Among 12 sheets that contain bismuth, we looked for one with an ionisation energy of 5.028 eV, allowing 0.100 eV, and evaluated the candidates one by one with HSE06@PBE in GPAW. Each structure was first relaxed with PBE+D3(BJ), and these calculations started from the result.

The band gap of every candidate is available from earlier calculations and is collected here.

```
candidate                                 form  band gap (eV)
Bi2BrClO2                         single layer           3.54
BiAsN2F2                              2 layers           3.27
BiI3                                  3 layers           3.06
Bi2Te2S                               3 layers           0.69
Bi2Te3                                2 layers           0.85
BiSbTe3       turned 180°, Te over a deeper Te           0.77
Bi2Te2Se                              3 layers           0.61
Bi4TeSe5                              2 layers           0.89
Bi4Te4SeS                         single layer           1.44
Bi2SbAsTe5Se                      single layer           0.92
LiBiCl4                               2 layers           3.80
YBiI6                             single layer           3.94
```

In earlier results for sheets that contain bismuth, the ionisation energy was mostly higher where the band gap was larger. The search uses this as a guide. We started with BiSbTe3, which gives 4.885 eV. The result is under the target, so the next choice was Bi2SbAsTe5Se, with its larger band gap of 0.92 eV. It gives 5.188 eV. Too high, so a smaller band gap was needed next. Bi2Te3, with a band gap of 0.85 eV, yields 5.056 eV. With this the target of 5.028 eV is met within the tolerance, and this crystal is the answer.